We search 15 crystals that contain gallium for a crystal whose band gap is 2.650 eV to within 0.040 eV. Each candidate is calculated separately with PBEsol+D3, using GPAW 26.7.0. The crystal structures used here had been relaxed beforehand with r2SCAN.

The table gives the known mean atomic mass of every candidate.

<table>
<tr><th>candidate</th><th>structure</th><th>mean atomic mass (u)</th></tr>
<tr><td>Al2GaCd3As3Se3</td><td>Cm</td><td>76.88</td></tr>
<tr><td>GaAlAs2</td><td>R3m</td><td>61.64</td></tr>
<tr><td>Ga2InSbAs2</td><td>Imm2</td><td>87.64</td></tr>
<tr><td>GaAgSe2</td><td>I-42d</td><td>83.88</td></tr>
<tr><td>GaInP2</td><td>P3m1</td><td>61.62</td></tr>
<tr><td>AlGaIn4As6</td><td>Cm</td><td>83.79</td></tr>
<tr><td>GaInS3</td><td>R3c</td><td>56.14</td></tr>
<tr><td>AgGaS2</td><td>P3m1</td><td>60.43</td></tr>
<tr><td>BaGa3Cu</td><td>I4mm</td><td>82.01</td></tr>
<tr><td>Al2GaAs3</td><td>P3m1</td><td>58.08</td></tr>
<tr><td>AlGa2Sb3</td><td>Cm</td><td>88.62</td></tr>
<tr><td>Al3GaSbAs2P</td><td>Pm</td><td>56.66</td></tr>
<tr><td>GaCuAu2</td><td>Heusler</td><td>131.80</td></tr>
<tr><td>Ga3As2N</td><td>Cmc2_1</td><td>62.17</td></tr>
<tr><td>AlGa2InO6</td><td>R3</td><td>37.72</td></tr>
</table>

For crystals that contain gallium, earlier results suggest that the band gap is mostly smaller where the mean atomic mass is higher. We use this as a guide. We start with Ga3As2N, which gives 0.681 eV. This is too low, so we move to a crystal with a lower mean atomic mass: GaInS3, with 56.14 u. It gives 0.210 eV. This goes against the rule: GaInS3 is further from the target, not closer. The mean atomic mass evidently does not decide everything, and the search goes on. Because the last result is too low, the next choice is AlGa2InO6, a crystal with a lower mean atomic mass (37.72 u). It gives 2.667 eV. The result is within the tolerance, so this is the crystal we were looking for.